At which shear strain between [100] and [001] does the mean nearest-neighbour distance of Al2AsP (P-4m2) come to 2.404 Å, within 0.001 Å? Calculations with PBE in GPAW are used to answer this. Runs can be performed at 0, +1.5, +3 and +4.5 %, and at no other setting.

The search starts at 0 %, with a result of 2.420 Å. The first run used the extreme setting at one end of the available range, and its value was already too high. Only settings on one side of it could therefore bring the value down, and the next run used +3 %, which gave 2.409 Å. A straight line through the last two runs reaches the target at about +4.4 %. The nearest available setting is +4.5 %, which gives 2.404 Å. The deviation from the target is within the tolerance. The search therefore ends.